# Finding the pressure at which Zn2Al3InO8 (R-3m) reaches a target band gap

The aim is to find the pressure at which Zn2Al3InO8 (R-3m) has a band gap of 3.689 eV, within 0.020 eV. Each run is an r2SCAN calculation in GPAW. Runs are possible at 0, 4, 8 and 12 GPa only.

Starting at 12 GPa gives 3.793 eV.

Too high at the extreme setting, so the next run moves inward. At 8 GPa the result is 3.699 eV.

That meets the target of 3.689 eV. Search complete.